Finding the biaxial strain in the (0001) plane that gives SiC (wurtzite) a target volume per atom

At which biaxial strain in the (0001) plane does the volume per atom of SiC (wurtzite) reach 10.40 Å³, within 0.03 Å³? Calculations with PBE in Quantum ESPRESSO answer this. Calculations are available only at the following settings: -0.75, 0, +0.75 and +1.5 %.

A first calculation at 0 % yields 10.49 Å³. So far the result is too high. It is known that stretching a crystal usually gives it more volume. The search therefore continues with −0.75 % and obtains 10.35 Å³. Between the neighbouring settings −0.75 % and 0 % the result passes the target value of 10.40 Å³, but neither lies within the tolerance. The best available setting is −0.75 %, which gives 10.35 Å³. Interpolating linearly puts the target at about −0.48 %.